Finding the pressure that gives YTaO4 (P2/c) a chosen density

For YTaO4 (P2/c), we search for the pressure that brings the density to 7.463 g/cm³, accepting any result within 0.020 g/cm³. All runs use PBE in VASP 6.6.1. Runs are available at 0, 2.5, 5 and 7.5 GPa and at no other settings.

The search opens with a run at 0 GPa, which gives 7.334 g/cm³. The value obtained so far is too low. Since pressure raises the density, the next run uses 2.5 GPa, which gives 7.475 g/cm³. With this result inside the tolerance, we stop after two runs.